The question is at which thickness of a film with (11-20) faces the surface energy of ZrSiC2 (R3m) reaches 1.72 J/m², within 0.01 J/m². I answer it with SevenNet-0 calculations in SevenNet. The settings open to me are 4.9, 6.6, 8.2 and 9.9 Å. Nothing in between can be run.

At 4.9 Å the result is 1.81 J/m².

The first run was at the end of the setting range, and its value was too high. With only one direction left, I moved to 6.6 Å, which gave 1.72 J/m².

That is close enough. The answer is 6.6 Å, with 1.72 J/m², found in two runs.